Using PET-OMat-S in UPET, we search 13 crystals with the cubic perovskite structure that contain oxygen for one with a lattice parameter a of 3.8628 Å, allowing a deviation of 0.0100 Å. Candidates are calculated one at a time. The table below lists the mean atomic mass of each candidate, which is already known.

\begin{tabular}{lr}
\hline
candidate & mean atomic mass (u) \\
\hline
SrSnO3 & 51 \\
SmAuO3 & 79 \\
TaAgO3 & 67 \\
TiVO3 & 29 \\
LaAlO3 & 43 \\
CaMnO3 & 29 \\
SrHfO3 & 63 \\
SrGeO3 & 42 \\
ScTiO3 & 28 \\
CaMoO3 & 37 \\
LaCrO3 & 48 \\
SmAgO3 & 61 \\
MoPbO3 & 70 \\
\hline
\end{tabular}

Earlier results for crystals with the cubic perovskite structure that contain oxygen show that those with a higher mean atomic mass mostly have a larger lattice parameter a. We use this to guide the choice of the next candidate. A first calculation for SrSnO3 gives 4.1122 Å. Since the result is above the target, we look for a lower mean atomic mass. ScTiO3, at 28 u, gives 3.8497 Å. Since the result is below the target, we look for a higher mean atomic mass. TiVO3, at 29 u, gives 3.8567 Å. This result meets the tolerance, so this crystal is the one we wanted.